Here we're looking for the pressure that gives AuHg2Bi (F-43m) a mean nearest-neighbour distance of 3.121 Å, within 0.004 Å. The calculations are done with r2SCAN in VASP 6.6.1. The runs are limited to 0, 1.5, 3 and 6 GPa, with nothing in between.

At 0 GPa, the result is 3.152 Å. The value so far is too high, and we know that pressure usually brings the atoms closer together. That points us to 3 GPa, which gives 3.107 Å. The linear estimate from the last two runs puts the target at about 2.1 GPa. At 1.5 GPa, the nearest option, we get 3.128 Å. We end up between 1.5 GPa and 3 GPa, two adjacent settings whose results straddle 3.121 Å. Neither is close enough. If we pick the nearer, that's 1.5 GPa at 3.128 Å, and a straight line between the two results crosses the target at around 2.0 GPa.